Target: a mean nearest-neighbour distance of 2.0799 Å for BaCaTi2O6 (P4/mmm), give or take 0.0020 Å. The setting to find is the pressure. Calculations are done with MACE-MPA-0 in MACE 0.3.16. The available settings are 0, 4, 8 and 12 GPa. There are no runs at any other setting.

We start at 0 GPa. That gives 2.1218 Å. Current value: too high. The physics says that pressure usually brings the atoms closer together, so the next setting is 4 GPa, and it yields 2.1070 Å. Draw a straight line through the last two points: it hits the target near 11.3 GPa. We take 12 GPa, the closest setting, and get 2.0809 Å. That is close enough to 2.0799 Å, within the tolerance, so the search ends after three runs.